Which of 10 films that contain tin has a surface energy of 1.21 J/m², within 0.04 J/m²? We calculate the surface energy for one candidate at a time with r2SCAN in VASP 6.6.1. Each candidate's mean nearest-neighbour distance, taken from earlier calculations:

```
candidate,crystal structure,film,mean nearest-neighbour distance (Å)
SnSe(110),rock salt,18.9 Å,2.872
Cs2SnBr6(111),Fm-3m,12.5 Å,2.893
Sn3TeSeS(11-20),P3m1,4.2 Å,2.729
LiPd2Sn(110),Heusler,6.6 Å,2.631
Sr2TiSnO6(100),P4/mbm,11.3 Å,2.037
HfSnS4(110),Imma,5.2 Å,2.390
GeSnSb2Te5(010),Cm,12.4 Å,2.812
Si2GeSnC2(010),Cm,5.1 Å,1.977
WSn2(0001),P6_222,5.0 Å,2.756
SnPb4TeS4(11-20),R3m,4.2 Å,2.724
```

In films that contain tin, a larger mean nearest-neighbour distance tends to come with a lower surface energy. Earlier results show this, and it steers the next pick. HfSnS4(110) is tried first. Its surface energy is 0.43 J/m². That is too low. So we take a crystal with a smaller mean nearest-neighbour distance: Si2GeSnC2(010), at 1.977 Å. It gives 1.51 J/m². The last two results, joined by a straight line, point to a mean nearest-neighbour distance of about 2.092 Å. Nearest among the remaining crystals is Sr2TiSnO6(100), with 2.037 Å. Its result is 1.23 J/m². The target was 1.21 J/m², and this crystal meets it. We stop after three runs.